The goal is a volume per atom of 18.173 Å³ for Mo2SeS3 (C2/m), with a tolerance of 0.040 Å³. We vary the biaxial strain in the (100) plane and calculate each case with PBE+D3(BJ) in VASP 6.6.1. The choice is restricted. Runs are possible at -0.8, 0, +0.8 and +1.6 %, and not at values in between.

Our first run is at 0 %. It yields 17.925 Å³. Here the result is too low. Since stretching a crystal usually gives it more volume, we can tell where to look rather than guess. The next run uses +1.6 %, and it yields 18.396 Å³.

The last two runs define a straight line. It meets the target at about +0.84 %, so we take the nearest setting, +0.8 %. The result is 18.160 Å³. That value is near enough to the target, so we stop after three runs.